The aim is to find which of 12 crystals that contain tin has a band gap of 0.527 eV, within 0.030 eV. The band gap is calculated with rev-vdW-DF2 in CP2K 2026.2, one candidate at a time. The calculations use structures relaxed with r2SCAN+D3(BJ).

Known values of the mean atomic mass for the candidates:

| candidate | mean atomic mass (u) |
|---|---|
| Sn4TeSe4S3 (P3m1) | 84.54 |
| Zr2HfSnTe8 (Cm) | 125.04 |
| ZrSnSeS3 (P3m1) | 64.18 |
| HfSnSe3S (Pm) | 94.36 |
| Sn4SeS7 (P3m1) | 64.85 |
| ZrSn2Se2S4 (P3m1) | 68.31 |
| HfSn3S8 (P-3m1) | 65.92 |
| Hf2Sn2Se5S3 (Cm) | 90.45 |
| HfSn2Se2S4 (P3m1) | 78.01 |
| HfSnTe3S (Pm) | 118.68 |
| Zr2HfSnS8 (Cm) | 61.34 |
| ReSnTe2S2 (Pmn2_1) | 104.04 |

Among crystals that contain tin, a higher mean atomic mass has mostly gone with a smaller band gap in earlier results. The search uses this as a guide.

First, Sn4SeS7 is calculated: 0.573 eV. The value is above the target. A candidate with a higher mean atomic mass, ZrSn2Se2S4 at 68.31 u, gives 0.541 eV. With the target of 0.527 eV met within tolerance, this crystal ends the search. In total, two runs were made.